Among 9 silicon-doped crystals, the task is to find one with a substitution energy of 1.64 eV, within 0.07 eV. Candidates were run with PBEsol in the unnamed plane-wave code, one by one. The table lists the change in volume per atom of the candidates, as obtained in earlier calculations.

<table>
<tr><th>candidate</th><th>crystal structure</th><th>defect</th><th>change in volume (%)</th></tr>
<tr><td>GaP</td><td>wurtzite</td><td>Si-doped, −0.75% biaxial strain in the (0001) plane, cell of 36 atoms</td><td>-0.29</td></tr>
<tr><td>GaAlAs2</td><td>Cm</td><td>Si-doped, cell of 36 atoms</td><td>-0.30</td></tr>
<tr><td>AlGa5As3P3</td><td>Cm</td><td>Si-doped, cell of 36 atoms</td><td>-0.21</td></tr>
<tr><td>AlCo</td><td>CsCl type</td><td>Si-doped, cell of 32 atoms</td><td>-0.59</td></tr>
<tr><td>ThGa2</td><td>P6/mmm</td><td>Si-doped, −0.75% biaxial strain in the (0001) plane, cell of 24 atoms</td><td>-0.39</td></tr>
<tr><td>GaAl3As4</td><td>P-3m1</td><td>Si-doped, cell of 32 atoms</td><td>-0.18</td></tr>
<tr><td>Al3Ga2InAs3P3</td><td>Cm</td><td>Si-doped, cell of 36 atoms</td><td>0.55</td></tr>
<tr><td>BaTiO3</td><td>R3m</td><td>Si-doped, cell of 35 atoms</td><td>5.46</td></tr>
<tr><td>In8As5N3</td><td>I-4m2</td><td>Si-doped, cell of 32 atoms</td><td>-0.26</td></tr>
</table>

Within silicon-doped crystals, the change in volume per atom and the substitution energy have mostly risen together in earlier results: a larger change in volume per atom, a higher substitution energy. That helps decide where to look. A first calculation for Si-doped AlCo yields a substitution energy of -0.13 eV. Below the target, so the search turns to a larger change in volume per atom. For Si-doped Al3Ga2InAs3P3, with a change in volume per atom of 0.55 %, the result is 1.92 eV. The last two results, joined by a straight line, suggest a change in volume per atom of about 0.39 %. The nearest candidate still available is Si-doped GaAl3As4 at -0.18 %. It gives 0.82 eV. After three runs, the search stops without a match. Going by the results so far and the rule that guided the search, the crystal we want should have a change in volume per atom between -0.18 % and 0.55 %, but none of the candidates not yet computed falls in that range. The closest result came from Si-doped Al3Ga2InAs3P3, at 1.92 eV.